Task: tune the pressure until Sn (diamond) has a mean nearest-neighbour distance of 2.8264 Å, within 0.0060 Å. All runs are PBE in Quantum ESPRESSO. The available settings are limited to 0, 2, 4 and 6 GPa, and the answer must be sought among these.

Run 1 at 0 GPa gives 2.8744 Å. The value so far is too high. Since pressure usually brings the atoms closer together, the next run uses 2 GPa, which gives 2.8283 Å. Close enough to 2.8264 Å, so we're done.